**Tuning the volume per atom of ZnO (wurtzite) by pressure**

The aim is to find the pressure at which the volume per atom of ZnO (wurtzite) reaches 11.71 Å³, within 0.05 Å³. This is determined by a series of PBE calculations in the unnamed code. Calculations are available only at the following settings: -2, 0, 0.3, 0.7, 1.5, 3, 5, 7.5 and 10 GPa.

The initial setting is 5 GPa. This gives 11.90 Å³.

The result up to this point is too high. Given that pressure lowers the volume per atom, the setting 7.5 GPa is examined next. It gives 11.71 Å³.

This is within the tolerance around the target, and no further runs are needed. The search required two runs in total.